The search concerns ScNbO4 (Cmmm) and asks which biaxial strain in the (010) plane brings its density to 4.681 g/cm³, within 0.020 g/cm³. The answer is obtained from PBE calculations in VASP. Calculations are available only at -2.4, -1.2, 0, +1.2 and +2.4 %.

The first run, at 0 %, gives 4.605 g/cm³. Stretching a crystal usually lowers its density, as is known. As the value so far is too low, the search continues with -2.4 %, which produces 4.779 g/cm³. A straight line through the last two runs reaches the target at about -1.0 %. The nearest available setting lies at -1.2 %, where the result is 4.690 g/cm³. This is within the tolerance of the target, and the search ends here.

For reference, all runs are collected in the table below in chronological order.

\begin{tabular}{lr}
\hline
strain (\%) & density (g/cm³) \\
\hline
0 & 4.605 \\
-2.4 & 4.779 \\
-1.2 & 4.690 \\
\hline
\end{tabular}